Goal: find the biaxial strain in the (110) plane at which the mean nearest-neighbour distance of SrAl4 (I4/mmm) reaches 2.751 Å, within 0.004 Å. Calculations with PBEsol in GPAW answer this. We can run at -1.5, 0, +1.5 and +3 %, nothing in between.

Starting at +1.5 %: 2.802 Å. Current result too high, and stretching a crystal usually moves its atoms apart, so the search moves to -1.5 %. Result: 2.752 Å. Close enough to 2.751 Å, and the search stops here.